We search 9 crystals that contain barium for a Debye temperature of 137 K, within 10 K. Each candidate is calculated in turn with SevenNet-l3i5 in SevenNet. For all candidates, the mean atomic mass is known in advance. It is given below.

| candidate | mean atomic mass (u) |
|---|---|
| BaTiSnPbO6 (Ama2) | 60.71 |
| Ba2Bi2Se3O2 (C2/m) | 106.84 |
| BaMg2Bi2 (P-3m1) | 120.78 |
| Ba2SrNb3O9 (Cmmm) | 52.33 |
| BaTiO3 (R3m) | 46.64 |
| Ba2HfPbO6 (Fm-3m) | 75.63 |
| BaRuBi2 (I4/mmm) | 164.09 |
| Ba2TiPbO6 (Amm2) | 62.57 |
| Ba2TiSnO6 (Fm-3m) | 53.72 |

Among crystals that contain barium, earlier results link a higher mean atomic mass to a lower Debye temperature in most cases. This guides the search.

For BaTiO3, the first candidate, the Debye temperature is 355 K. Too high. The next candidate should have a higher mean atomic mass. Ba2Bi2Se3O2, at 106.84 u, gives 172 K. From the last two results, a linear estimate gives a mean atomic mass of about 118.35 u. Among the remaining crystals, BaMg2Bi2 is nearest, at 120.78 u. The calculation gives 138 K. This is the crystal that was looked for. The search took three runs.